Calculations with GFN1-xTB in tblite are used to find the strain along [100] under uniaxial stress at which the volume per atom of Al5As3P2 (I-4m2) matches 21.311 Å³, with a tolerance of 0.020 Å³. Runs were possible at -2, -1, 0, +1 and +2 % only, and the discussion below is confined to these settings.

As a starting point, the calculation at +2 % gives 21.672 Å³. At +1 %, the calculation gives 21.587 Å³. This setting was selected because the preceding value was too high and because stretching a crystal usually gives it more volume.

The straight line defined by the last two results crosses the target at roughly −2.2 %. The run at −2 %, the nearest setting, gives 21.300 Å³. This meets the target: at −2 %, the value is 21.300 Å³, after three runs in total.